### Matching a required maximum zone-centre phonon frequency without LO shift within crystals that contain iodine

The search covers 14 crystals that contain iodine. Target: a maximum zone-centre phonon frequency without LO shift of 328 cm⁻¹, tolerance 20 cm⁻¹. Each candidate is calculated separately with PBEsol in the unnamed code. Mean nearest-neighbour distance for each candidate, from earlier calculations:

```
candidate	structure	mean nearest-neighbour distance (Å)
Cu2IF	P3m1	2.22
Tl2SiI5Br	I4mm	2.79
Cs2Pb2I3Br3	Pmmm	3.24
SrCaPI	Pmm2	2.86
Na2PdI6	Fm-3m	2.92
CaI2	Pnnm	3.09
Cs2SnI6	Fm-3m	3.14
BaScIO2	Cmcm	2.45
KTlPb2I6	P4/mmm	3.34
Cu2ICl	P3m1	2.37
InI3O9	P6_3	1.85
Th2SbIO2	P4mm	2.67
K2Na2I2O	I4/mmm	2.58
Mg2AsI	P3m1	2.61
```

Earlier results for crystals that contain iodine show that a larger mean nearest-neighbour distance mostly goes with a lower maximum zone-centre phonon frequency without LO shift. This guides the choice among crystals that contain iodine.

Candidate 1: Th2SbIO2. Result: 397 cm⁻¹.

Since the value exceeds the target, SrCaPI is chosen next for its larger mean nearest-neighbour distance of 2.86 Å. Result: 295 cm⁻¹.

Joining the last two results by a straight line gives a mean nearest-neighbour distance of roughly 2.80 Å for the target. The closest candidate left is Tl2SiI5Br, with 2.79 Å. It gives 325 cm⁻¹.

This crystal meets the target of 328 cm⁻¹ within tolerance. The search ends after three runs.